AlS (P6_3/mmc): finding the right pressure for a target density

So for AlS (P6_3/mmc), we're looking for the pressure where the density comes out at 2.29 g/cm³, within 0.02 g/cm³. The runs are optPBE-vdW, done in VASP. We can't pick any setting we like. We can run at 0, 1.5, 3 and 6 GPa, and only there.

The first run is at 0 GPa, and it gives 2.17 g/cm³. The last value was too low. We know pressure raises the density. That tells us the side to search. 3 GPa is next, and it gives 2.36 g/cm³.

Draw a straight line through the last two runs. It hits the target at about 1.9 GPa. The nearest setting we can use is 1.5 GPa. There we get 2.28 g/cm³. That is inside the tolerance. We end the search after three runs.